We look for a minimum direct gap of 1.499 eV, within 0.090 eV, among 14 crystals that contain magnesium. The candidates are calculated one after the other with PBE, run in the unnamed code.

Earlier calculations provide a useful starting point. The table lists the mean nearest-neighbour distance of every candidate.

```
candidate	structure	mean nearest-neighbour distance (Å)
Mg6ZnS7	R-3m	2.602
Mg3ZnHg2Te6	P3m1	2.798
MgGa2O4	R3m	1.956
Mg4Se3O	R3m	2.363
MgS	P3m1	2.466
Mg4As2O9	P-3	1.897
Mg2ZnCd4HgTe8	Imm2	2.792
MgMnSe2	Fd-3m	2.723
Mg2Zn3Te3Se2	R3m	2.628
Mg2SnSe3	P-3m1	2.819
Mg7HgSe2S6	Cm	2.488
MgHgTeSe	R3m	2.719
Mg5SeS4	R3m	2.476
NaMg2Ta3O10	P4/mmm	2.051
```

We can make use of earlier results for crystals that contain magnesium. In those, the mean nearest-neighbour distance and the minimum direct gap mostly move in opposite directions, so a larger mean nearest-neighbour distance points to a smaller minimum direct gap.

The search opens with MgHgTeSe, whose minimum direct gap turns out to be 0.204 eV. That is too low, so next we pick a crystal with a smaller mean nearest-neighbour distance: Mg4Se3O, at 2.363 Å. It gives 1.423 eV. This crystal meets the target of 1.499 eV. The search took two runs.